We want the strain along [0001] under uniaxial stress at which Zr2Hf2N3 (R3m) has a mean nearest-neighbour distance of 2.2691 Å, within 0.0006 Å. To find it, runs are made with PET-MAD-S 1.6 in UPET. A run may be requested at -1.6, -0.8, 0, +0.8 and +1.6 %, but not at any other setting.

We begin at 0 %, which gives 2.2725 Å. So far the result is too high. Given that stretching a crystal usually moves its atoms apart, the setting on the side indicated is -0.8 %, and it yields 2.2692 Å. Since this is close enough to 2.2691 Å, the search ends at this point.